Using PBE in CP2K, I calculate the band gap of 14 crystals of space group Pm that contain oxygen one at a time until one gives 1.558 eV within 0.100 eV. From earlier calculations, I already have the formation energy for every candidate:

```
candidate  formation energy (eV/atom)
HfSi2SnO8                       -2.38
HfTi2VO8                        -2.96
In2SiGeO7                       -1.76
LaLuY2O6                        -3.44
LaYH2O4                         -2.59
Zn2CdSnO4                       -1.17
Rb2Y2S3O                        -2.07
Cs2Y2S3O                        -2.03
TiSi2SnO8                       -2.28
MoSnO5                          -1.50
MgSnO2                          -1.63
TaNbBi2O8                       -1.91
ZrSi2SnO8                       -2.31
Zr3HfO8                         -3.45
```

I chose candidates with this in mind: among crystals of space group Pm that contain oxygen, earlier results show that the band gap is mostly smaller where the formation energy is higher. The first candidate is Cs2Y2S3O, with a band gap of 1.986 eV. Since the value is above the target, I choose In2SiGeO7, whose formation energy is higher at -1.76 eV/atom. Its result is 1.582 eV. So this crystal is the one I was looking for, found after two runs.